# Finding the thickness of a film with (001) faces that gives SiO2 (rutile) the ionisation energy I want

To find the thickness of a film with (001) faces at which SiO2 (rutile) has an ionisation energy of 8.208 eV (within 0.010 eV), I ran a series of HSE06@PBE calculations with GPAW. The geometries used here come from an earlier relaxation with PBEsol. Only 5.4, 6.7, 8.1 and 9.4 Å are available as settings for the runs.

The first run, at 6.7 Å, gives 8.236 eV. The value is above the target. With only one run there is no way to know which direction helps, so a second calculation at 5.4 Å follows and yields 9.328 eV. The direction was wrong, so the search turns around to 8.1 Å, where the result is 8.203 eV. That meets the target: at 8.1 Å the value is 8.203 eV, after three runs in total.